Take MnS (R-3m). Which strain along [0001] under uniaxial stress gives it a mean nearest-neighbour distance of 2.6127 Å, to within 0.0005 Å? We'll find out by running PBE+rVV10L+U in VASP. The choices are -0.8, 0, +0.8 and +1.6 %. Those are the only settings we can run.

We start at +0.8 %. That gives 2.6189 Å.

The last value was too high. We know stretching a crystal usually moves its atoms apart. That tells us the side to search. 0 % is next, and it gives 2.6157 Å.

The straight line through the last two results reaches the target near −0.75 %. So next is −0.8 %, the closest we have. That gives 2.6127 Å.

That is inside the tolerance. We end the search after three runs.